Screening crystals of two elements for a given value of volume per atom

Among 14 crystals of two elements, the aim is to find a crystal with a volume per atom of 13.8 Å³, within 0.5 Å³. The calculations use SCAN in VASP 6.6.1 and treat one candidate at a time.

For every candidate, the mean atomic mass is known in advance. The values are as follows.

| candidate | structure | mean atomic mass (u) |
|---|---|---|
| ZrS | rock salt | 61.6 |
| HfBe2 | P6/mmm | 65.5 |
| SiO2 | P6_422 | 20.0 |
| PtB | rock salt | 102.9 |
| AlP | zinc blende | 29.0 |
| FeO | rock salt | 35.9 |
| InPd | rock salt | 110.6 |
| MgO | WC type | 20.2 |
| CoO | rock salt | 37.5 |
| AlO | CsCl type | 21.5 |
| BAs | zinc blende | 42.9 |
| AlN | wurtzite | 20.5 |
| Au2Pb | cubic Laves | 200.4 |
| HfSb2 | P4/nmm | 140.7 |

For crystals of two elements, earlier results indicate that the mean atomic mass and the volume per atom tend to rise together: a higher mean atomic mass mostly means a larger volume per atom. The choice of candidates follows this.

The first candidate is InPd, and its volume per atom comes out as 19.8 Å³. The result lies above the target. The next candidate therefore has a lower mean atomic mass: BAs, at 42.9 u, which gives 13.6 Å³. This matches the target of 13.8 Å³, so the search stops with this crystal.